To find the isotropic strain that brings the shortest interatomic distance of Al2Pt (Fm-3m) to 2.628 Å (tolerance 0.005 Å), we ran a series of PBE calculations in the unnamed code. Only the settings -3, -2.5, -2, -1.5, -1, -0.5, 0, +0.5, +1, +1.5 and +2 % are accessible in the present set of runs.

We started at -2.5 %, which gives 2.511 Å. At this stage the result was too low. It is known that stretching the lattice lengthens the bonds, so -2 % was chosen next, giving 2.523 Å.

A straight line through the last two runs reaches the target at about +2.37 %. The nearest available setting, +2 %, gives 2.626 Å. The result agrees with the target of 2.628 Å within the tolerance, so the search stopped here.